Calculations with MACE-MPA-0 in MACE are used to find a suitable pressure for PdPb2 (I4/mcm). The target is a volume per atom of 24.09 Å³. The tolerance is 0.04 Å³. Only the settings 0, 0.5, 1 and 2 GPa are available for runs.

At 0 GPa, the first run gives 24.32 Å³. The value so far is too high. Since pressure lowers the volume per atom, the next setting is taken from the side this points to. That setting is 1 GPa. It gives 23.93 Å³. The linear estimate through the two latest points is 0.59 GPa. Rounded to an available setting, this is 0.5 GPa. The calculation there gives 24.12 Å³. The result matches the target of 24.09 Å³ within the tolerance. No further runs are needed.